Finding a crystal of a chosen formation energy among crystals that contain niobium

Target: a formation energy of −0.8465 eV/atom, within 0.0600 eV/atom, among 9 crystals that contain niobium. Each candidate is calculated in turn with PBEsol in Quantum ESPRESSO. The candidates, with their known mean atomic mass:

```
candidate    structure  mean atomic mass (u)
Nb4AlN3       P6_3/mmc                    55
TaNb7N8           P2/m                    59
Ti3Nb3Al2C4       P3m1                    44
Nb2Mo2As3C        P3m1                    77
TaNbCN              Cm                    75
Cs2NbF6          P-3m1                    53
Nb2AsPO8            Pc                    35
Ta2NbCr3N6        P31m                    58
NbAsO4           P-4m2                    39
```

Previous results for crystals that contain niobium indicate that a higher mean atomic mass mostly comes with a higher formation energy. Candidates were chosen with this in mind.

1. First candidate: Ta2NbCr3N6. Result: −0.7220 eV/atom.
2. Since the last value exceeds the target, a candidate with a lower mean atomic mass is chosen. Cs2NbF6 (53 u) gives −2.9946 eV/atom.
3. Since the last value falls short of the target, a candidate with a higher mean atomic mass is chosen. Nb4AlN3 (55 u) gives −1.0114 eV/atom.

The search is closed with no result. The results and the guiding rule place the mean atomic mass of the wanted crystal between 55 u and 58 u. None of the candidates not yet tried has a mean atomic mass in that range. The closest was Ta2NbCr3N6, with −0.7220 eV/atom.